Which of these 8 crystals that contain tin has a c-axis thermal expansion coefficient at 300 K of 21 ×10⁻⁶/K, within 1 ×10⁻⁶/K? I calculate the c-axis thermal expansion coefficient at 300 K one candidate at a time, with PBEsol in VASP. From previous calculations, the candidates have the following shear moduli:

| candidate | shear modulus (GPa) |
|---|---|
| Si3Sn (R3m) | 44.64 |
| SnPb2Se2S (I4mm) | 29.99 |
| SnO2 (rutile) | 87.77 |
| Si2Sn (P3m1) | 41.38 |
| KSnSb (P6_3mc) | 13.41 |
| NaSnN (P6_3mc) | 34.18 |
| Mg2SnS3 (P-3m1) | 39.90 |
| SnPb2Se3 (P-3m1) | 30.90 |

Among crystals that contain tin, a higher shear modulus has mostly gone with a smaller c-axis thermal expansion coefficient at 300 K in earlier results. This guides my choice. I start with Si2Sn. Its c-axis thermal expansion coefficient at 300 K comes out at 3 ×10⁻⁶/K. Too low a result was obtained, and the next candidate, KSnSb, was picked for its lower shear modulus of 13.41 GPa. Its result is 39 ×10⁻⁶/K. A linear estimate gives a shear modulus of about 27.40 GPa. Among the remaining candidates, SnPb2Se2S is closest with 29.99 GPa. It gives 20 ×10⁻⁶/K. That matches 21 ×10⁻⁶/K, so the search ends here.